Screening crystals of space group P-4m2 for a crystal with a given minimum direct gap

Which of 11 crystals of space group P-4m2 has a minimum direct gap of 2.30 eV, within 0.09 eV? We answer this by calculating candidates one by one with PBEsol in VASP. We begin from the volume per atom of each candidate, known from earlier calculations and shown in the table below.

```
candidate    volume per atom (Å³)
Hf3TiO8                      10.5
ZnCd2HgTe4                   32.7
ZrHfSe4                      23.1
LaNbO4                       12.3
CdHgS2                       25.2
ZrHfN2F2                     11.2
ScAl2Ga3N6                   11.5
Al3AuAs2Se2                  23.4
CdPbS2                       29.5
Zn4TeSeS2                    22.1
MgCd3Te4                     34.0
```

Earlier results for crystals of space group P-4m2 show that those with a larger volume per atom mostly have a smaller minimum direct gap. This guides the choice of the next candidate.

The search opens with ZnCd2HgTe4, whose minimum direct gap is 0.29 eV. Being below the target, this points to a smaller volume per atom, so we try LaNbO4 at 12.3 Å³. It yields 2.04 eV. The result is too low. Following the rule of thumb, we pick Hf3TiO8, which has a smaller volume per atom of 10.5 Å³, and obtain 2.32 eV. That settles the search: this crystal is the one that was looked for.